The question here is at which pressure the Debye temperature of BeSe (zinc blende) reaches 467.5 K, within 1.0 K. Calculations with PET-OMAD-S in UPET 0.3.1 are used to answer it. Calculations are available only at the following settings: 0, 4, 8 and 12 GPa.

Starting at 0 GPa, the result is 442.2 K. The opening run was placed at the edge of the range of settings. Its result fell short of the target, which leaves only the settings on one side to explore. Moving to 4 GPa gives 453.1 K. From a linear estimate based on the last two runs, the target should be reached near 9.3 GPa. The closest setting we can use is 8 GPa, and it yields 460.4 K. The last two runs, joined by a straight line, suggest about 11.9 GPa. We therefore try 12 GPa, the nearest available setting, which gives 467.0 K. That is close enough to the target of 467.5 K, and the search stops.